Reaching a wanted density in Ge3Sn3N8 (Pm): a scan of the biaxial strain in the (001) plane

At which biaxial strain in the (001) plane does the density of Ge3Sn3N8 (Pm) come to 5.705 g/cm³, within 0.010 g/cm³? This is answered with calculations using PBEsol in VASP. At settings other than 0, +1, +2 and +3 %, no runs could be done.

A first run at +2 % results in 5.595 g/cm³. Up to this point the value was too low. It is known that stretching a crystal usually lowers its density, so the search moved to +1 % and obtained 5.661 g/cm³.

A linear estimate from the last two runs puts the target at about +0.3 %, so the next run is at 0 %, the nearest setting available. It gives 5.729 g/cm³. Settings 0 % and +1 % are neighbours, and their results bracket 5.705 g/cm³. Since neither result falls within the tolerance, no setting was found. The closest result, 5.729 g/cm³, belongs to 0 %. A linear estimate places the target at about +0.4 %.

The complete set of runs, in the order in which they were made, is shown in the table below.

| strain (%) | density (g/cm³) |
|---|---|
| 2 | 5.595 |
| 1 | 5.661 |
| 0 | 5.729 |